## Pressure as a control on the density of CuAu (P4/mmm)

The task was to find the pressure that brought the density of CuAu (P4/mmm) to 15.84 g/cm³, within 0.07 g/cm³. Calculations were done with PBE+D3(BJ) in CP2K. The available runs covered 0, 5, 10 and 20 GPa and no other settings.

At 0 GPa, the first result was 15.06 g/cm³. So far the value had been too low. As pressure raises the density, the search continued at 10 GPa, where the result was 15.86 g/cm³. This met the target of 15.84 g/cm³ within the tolerance after two runs in total.